**A crystal among crystals of space group R-3m that contain sulfur with the target Fermi velocity**

To find which of 9 crystals of space group R-3m that contain sulfur has a Fermi velocity within 0.1 ×10⁵ m/s of 3.6 ×10⁵ m/s, I calculated the candidates in turn with PBE, using GPAW. Before these calculations I had relaxed the crystal structures with PBEsol.

For guidance I used the known mean atomic mass of each candidate, given in this table.

```
candidate  mean atomic mass (u)
Hg2SeS                   128.05
Cd2TeS                    96.12
NaSnS2                    51.45
In2CS                     68.43
HgSnS2                    95.86
Fe2SO                     39.94
Mn2TeS                    67.38
Tl2CS                    113.21
NaVS2                     34.51
```

From what we already know about crystals of space group R-3m that contain sulfur, a higher Fermi velocity usually comes with a higher mean atomic mass. That guided the next pick. First up was NaVS2, at 0.8 ×10⁵ m/s. That was too low. I tried In2CS next, with a mean atomic mass of 68.43 u, which is higher, and found 5.9 ×10⁵ m/s. From a linear estimate based on the last two results, the target should be near a mean atomic mass of 53.13 u. The closest remaining candidate is NaSnS2, at 51.45 u, which gave 3.5 ×10⁵ m/s. So this one fits, and I did not need to look further.